### Share of In replaced by Al and the mean nearest-neighbour distance of In3P2N (Pm)

At which share of In replaced by Al does the mean nearest-neighbour distance of In3P2N (Pm) come to 2.139 Å, within a tolerance of 0.008 Å? This is established through calculations with r2SCAN using VASP. Results can be obtained at 0, 33.3, 66.7, 83.3 and 100 %, and at no other settings.

A first calculation is carried out at 66.7 % and returns 2.153 Å. As the value is too high and the direction of change is not yet known, a second run at 100 % is performed, with a result of 2.091 Å. Since the runs at 66.7 % and 100 % enclose the target, a setting between them, 83.3 %, is chosen next. It yields 2.115 Å. The settings 66.7 % and 83.3 % are adjacent among those available, and the target of 2.139 Å lies between their results, yet neither result falls within the tolerance. The closer of the two is 66.7 %, with 2.153 Å. Linear interpolation between the two results places the target at about 73 %.

The following table summarizes all runs in the order in which they were performed.

```
share replaced (%)	mean nearest-neighbour distance (Å)
66.7	2.153
100	2.091
83.3	2.115
```